I looked for the pressure that brings the mean nearest-neighbour distance of AlGe2SbTe5 (P3m1) to 2.9342 Å, within 0.0020 Å, using rev-vdW-DF2 in CP2K. Keep in mind that runs are only possible at 0, 0.5, 1 and 1.5 GPa, so the answer has to be one of those settings.

At 0 GPa, the first calculation comes out at 2.9372 Å. The value so far is too high. Since pressure usually brings the atoms closer together, the next setting to try is 0.5 GPa, which gave 2.9286 Å. The target of 2.9342 Å falls between the results for 0 GPa and 0.5 GPa, two neighbouring settings, yet neither one is close enough. 0 GPa comes nearest at 2.9372 Å. Interpolating linearly between them puts the target at roughly 0.17 GPa.